## Matching a chosen band gap within crystals that contain tellurium

Of 9 crystals that contain tellurium, one is sought whose band gap is 1.6 eV, within 0.1 eV. Runs use HSE06+D3(BJ) in VASP, one candidate after another. Crystal structures were relaxed with r2SCAN before these calculations.

The table lists the mean atomic mass of each candidate, which is already known.

```
candidate     structure  mean atomic mass (u)
Hg2TeS            P-4m2                   140
ZnHgTeS            P3m1                   106
Zn2Cd2TeSe2S       Pmm2                    84
Hg3Te2Se           C222                   156
Cd4TeSeS2          P3m1                    90
Zn3CdTeSe2S        Pmm2                    78
Mg5TeSeS3          Imm2                    42
ZnCd3TeSe2S          Pm                    90
Mg4TeSeS2          P3m1                    46
```

Earlier results for crystals that contain tellurium show that those with a higher mean atomic mass mostly have a smaller band gap. This guides the choice here, though the rule is drawn from crystals that contain tellurium only. The first candidate is Cd4TeSeS2, with a band gap of 0.8 eV. That is too low, so next comes a crystal with a lower mean atomic mass: Mg4TeSeS2, at 46 u. It gives 2.3 eV. On a linear estimate the target needs a mean atomic mass of about 67 u. Among the remaining candidates, Zn3CdTeSe2S is closest at 78 u. Its result is 1.9 eV. That is too high, so next comes a crystal with a higher mean atomic mass: Zn2Cd2TeSe2S, at 84 u. It gives 1.6 eV. This is the crystal in question, and the search ends.